# Searching among crystals of three elements for a given minimum direct gap

Worked exercise: from a list of 13 crystals of three elements, identify one with a minimum direct gap of 2.915 eV, give or take 0.200 eV. The calculations use r2SCAN in the unnamed plane-wave code and are done one by one. Before these calculations were made, each structure was relaxed using LDA.

The known mean atomic masses of the candidates are these.

| candidate | mean atomic mass (u) |
|---|---|
| Be5CdO6 (Cm) | 21.1 |
| Zr3HfS8 (P-4m2) | 59.1 |
| HfTiO4 (P-4m2) | 48.4 |
| Zr3HfSe8 (P-4m2) | 90.3 |
| NbAsO4 (Cmmm) | 38.6 |
| Zr2SN2 (P6_3/mmc) | 48.5 |
| Zr3HfO8 (P-4m2) | 48.3 |
| Hf5GeN8 (I-4) | 76.9 |
| AlInO3 (R3c) | 38.0 |
| Si5GeN8 (I-4) | 23.2 |
| ZnCdTe2 (R3m) | 108.2 |
| ZnBe5O6 (Cm) | 17.2 |
| CaZnO2 (P3m1) | 34.4 |

In earlier results for crystals of three elements, those with a higher mean atomic mass have mostly had a smaller minimum direct gap, so we choose candidates with this in mind.

Take AlInO3 first. Its calculated minimum direct gap is 3.319 eV.

Too high, so a higher mean atomic mass is wanted. We take Zr3HfO8 (48.3 u), which yields 4.758 eV.

With Zr3HfO8 the value has moved the wrong way, which shows that the mean atomic mass is not the only factor. We carry on with the search. Since the value is too high, we choose Hf5GeN8, with a higher mean atomic mass of 76.9 u, and obtain 2.009 eV.

A linear estimate from the last two results points to a mean atomic mass of roughly 67.5 u. Among those not yet tried, Zr3HfS8 lies nearest with 59.1 u, and we obtain 1.121 eV.

The value for Zr3HfS8 lies further from the target than before. The mean atomic mass is evidently not all that counts, and we proceed. To bring the value up, we move to HfTiO4, whose mean atomic mass of 48.4 u is lower. Its result is 2.904 eV.

This crystal is therefore the one we wanted, found after five runs.